Suppose we need the minimum direct gap of Ba3ZrTi2O9 (Pmm2) to be 2.628 eV, to within 0.005 eV. At which strain along [010] under uniaxial stress does that happen? Calculations with PBE in CP2K 2026.2 can tell us. For the geometry, the structures were taken as relaxed earlier with PBEsol. Before you choose, check which settings are available. The calculations exist only for -2.4, -1.6, -0.8 and 0 %.

At 0 %, the first run comes out at 2.530 eV.

The first run already used a setting at the end of the range, and its value came out too low. That leaves only the settings on one side of it, so the next run uses −0.8 %. It gives 2.561 eV.

Next, we draw a straight line through the last two points. It meets the target near −2.53 %, so we run at −2.4 %, the closest setting, and get 2.625 eV.

That is within the tolerance of the target, so the search is finished.